### Reaching a set mean nearest-neighbour distance in MoTeSe (P6_3mc) by adjusting the biaxial strain in the (0001) plane

This section searches for the biaxial strain in the (0001) plane at which MoTeSe (P6_3mc) has a mean nearest-neighbour distance of 2.6027 Å, within 0.0007 Å. The runs use PBE+D2 in ABINIT 10.8.3. No values are stored for settings other than -1, -0.5, 0, +0.5 and +1 %.

The first run, at 0 %, gives 2.6099 Å. It is known that stretching a crystal usually moves its atoms apart. With the current value too high, the next setting is -0.5 %, and it gives 2.6064 Å. Drawing a straight line through the last two results puts the target near -1.03 %. The closest setting on offer, -1 %, gives 2.6030 Å. With the target of 2.6027 Å met within the tolerance, the search ends.